Target: a mean nearest-neighbour distance of 2.596 Å for LiInCd2Se4 (I-42m), within 0.003 Å. Setting: biaxial strain in the (001) plane. Method: PBEsol in VASP. Calculations are available only at -3, -1.5, 0, +1.5 and +3 %.

The first run, at +1.5 %, gives 2.582 Å.

The value so far is too low. Since stretching a crystal usually moves its atoms apart, the next run uses +3 %. It gives 2.596 Å. It matches the target of 2.596 Å within the tolerance. No further runs are needed.